I tried to determine the strain along [1-100] under uniaxial stress at which SiTe2 (CdI2 type) reaches a Fermi velocity of 5.411 ×10⁵ m/s, allowing a deviation of 0.020 ×10⁵ m/s. All runs were done with r2SCAN+D3(BJ) in VASP. My calculations are limited to the settings -2.4, -1.2, 0, +1.2 and +2.4 %.

I began with a run at 0 %, which gave 5.168 ×10⁵ m/s. With the value too low and only one point so far, I needed a second run to see the trend. At +1.2 % I got 5.013 ×10⁵ m/s. The straight line through the two most recent points meets the target at about -1.9 %, so I chose -2.4 % as the nearest possible setting. This gave 5.400 ×10⁵ m/s. Since this lies within the tolerance, I took it as the final result and stopped.